Which pressure brings the lattice parameter a of Ti2SiPbO8 (P3m1) to 5.770 Å? We accept results within 0.004 Å. Each run is done with CP2K 2026.2 at the LDA level. Runs are only possible at 0, 1, 2, 3 and 4 GPa.

Starting point: 0 GPa. This gives 5.812 Å. So far the result is too high. From physics, pressure usually shortens the lattice parameters. The next setting is chosen on the side this points to. 2 GPa gives 5.772 Å. This value is close enough to the target of 5.770 Å. The search took two runs.